Which of the crystals that contain phosphorus has the elastic constant C44 I need

I looked for a crystal among 8 crystals that contain phosphorus with an elastic constant C44 of 52.12 GPa, give or take 0.70 GPa. Each candidate was calculated in turn with MACE-MPA-0 in MACE 0.3.16. The formation energy of each candidate is already known from earlier calculations, and I list it in the table below.

| candidate | structure | formation energy (eV/atom) |
|---|---|---|
| AlGa4P5 | R3m | -0.4706 |
| Mg3BiAs2P | P-6m2 | -0.1986 |
| GaBP2 | P3m1 | -0.1218 |
| AlGa2P3 | P3m1 | -0.4958 |
| Al3Ga4As6P | I-4m2 | -0.4260 |
| TaV2MoP4 | P-6m2 | -0.7791 |
| AlGa2P3 | I-4m2 | -0.4976 |
| AlInP2 | P-4m2 | -0.4230 |

For crystals that contain phosphorus, earlier results point to a pattern: a higher formation energy usually comes with a lower elastic constant C44. That is what I went by here.

First candidate: GaBP2, with 45.62 GPa. Below the target, so I went to a lower formation energy. Mg3BiAs2P (-0.1986 eV/atom) gives 4.55 GPa. For Mg3BiAs2P the value went the wrong way despite its formation energy. The rule of thumb does not hold every time, and I carried on. Since the result is below the target, I picked AlInP2, with a lower formation energy of -0.4230 eV/atom. Its result is 52.15 GPa. That is close enough to 52.12 GPa, so the search ends with this crystal.